For 12 sheets that contain tin, the electron affinity is calculated successively with r2SCAN+rVV10 in VASP 6.6.1 until one is found with a value of 4.71 eV, within 0.10 eV. Prior to these calculations, the structures were relaxed with r2SCAN+D3(BJ). The table below lists the band gap of every candidate, taken from earlier calculations.

| candidate | form | band gap (eV) |
|---|---|---|
| SnF4 | single layer | 5.1 |
| BaSnF4 | single layer | 4.5 |
| Hf2Sn2Se5S3 | single layer | 1.2 |
| SnPbI6 | 2 layers | 1.1 |
| HfSnSe2S2 | 2 layers | 0.1 |
| HfSnS4 | single layer | 0.7 |
| GeSnSe4 | 2 layers | 0.3 |
| Zr2HfSnS8 | single layer | 1.3 |
| ZrSn3S8 | 2 layers | 1.1 |
| PtSn2S6 | 2 layers | 1.7 |
| SnO | 2 layers | 1.2 |
| Pt2SnS6 | single layer | 1.7 |

For sheets that contain tin, the electron affinity has been found in most cases to decrease as the band gap increases, which informs the selection of the next candidate. The initial candidate, ZrSn3S8, gives a value of 5.89 eV. Because this value is above the target, the next calculation concerns Pt2SnS6, whose band gap is larger, at 1.7 eV. It returns 4.72 eV. This crystal is therefore the one sought, and the search concludes.